## Determination of the pressure that gives MgCdS2 (R-3m) a specified density

The task is to determine the pressure at which the density of MgCdS2 (R-3m) reaches 4.59 g/cm³, within 0.03 g/cm³. This is addressed by calculations with r2SCAN in VASP. Calculations are available only at the following settings: 0, 4, 8 and 12 GPa.

A first calculation at 0 GPa yields 4.39 g/cm³.

At this stage the result is too low. It is known that pressure raises the density. The search therefore moves to 8 GPa, where the value is 4.76 g/cm³.

From a straight line through the previous two points, the target should be reached at roughly 4.3 GPa. The next run, at 4 GPa, gives 4.59 g/cm³.

The result agrees with the target of 4.59 g/cm³ within the tolerance, so no further runs are needed.